This entry follows a search through 12 films with (11-20) faces for an electron affinity of 2.4 eV, within 0.1 eV. Each candidate is calculated in turn with PBEsol, using VASP. All geometries were relaxed with PBE first, and the values here were calculated on those. The table below lists the band gap of each candidate, as found in earlier calculations.

| candidate | crystal structure | film | band gap (eV) |
|---|---|---|---|
| Al2Ga2SbAs3(11-20) | R3m | 10.4 Å | 0.60 |
| B2PN(11-20) | P3m1 | 8.7 Å | 0.78 |
| In5AsP4(11-20) | R3m | 8.5 Å | 1.08 |
| PtTeSe(11-20) | P3m1 | 3.9 Å | 0.51 |
| Tl3ICl2(11-20) | P-6m2 | 9.2 Å | 2.52 |
| Si2GeSn(11-20) | R3m | 6.2 Å, H-capped | 1.34 |
| KYS2(11-20) | R-3m | 4.1 Å | 3.00 |
| Zn3TeSeS(11-20) | P3m1 | 8.2 Å | 1.74 |
| GaInAs2(11-20) | R3m | 8.4 Å | 0.90 |
| MgCdTe2(11-20) | P3m1 | 7.0 Å | 2.07 |
| Al2In3P5(11-20) | R3m | 4.1 Å | 1.97 |
| Li2NbBiO6(11-20) | R-3 | 7.9 Å | 0.85 |

Since earlier results for films with (11-20) faces show a larger band gap mostly going with a smaller electron affinity, the search follows that pattern when choosing candidates.

The search begins with Zn3TeSeS(11-20), at 3.8 eV. That is too high, so next comes a crystal with a larger band gap: Tl3ICl2(11-20), at 2.52 eV. It gives 2.8 eV. A linear estimate from the last two results points to a band gap of about 2.83 eV. The closest remaining candidate is KYS2(11-20), at 3.00 eV, and it gives 2.4 eV. This is the crystal the search was after, found after three runs.